Finding the biaxial strain in the (100) plane that gives Ta2VC3 (Immm) the wanted strain normal to the plane

At what biaxial strain in the (100) plane does Ta2VC3 (Immm) reach a strain normal to the plane of 0.95 %, within 0.10 %? To find out, I run calculations with PET-OMat-S in UPET 0.3.1. Runs are possible only at the following settings: -1.5, -0.75, +0.75 and +1.5 %.

First run: at +1.5 %, the value is -0.96 %. The value so far is too low. Since a crystal that is stretched in a plane usually gets thinner across it, the next run moves to -0.75 %, which gives 0.50 %. Linearly, the last two runs point to about -1.44 %. The run at -1.5 %, as close as the settings allow, gives 1.01 %. The target of 0.95 % is now met within the tolerance, so the search ends after three runs.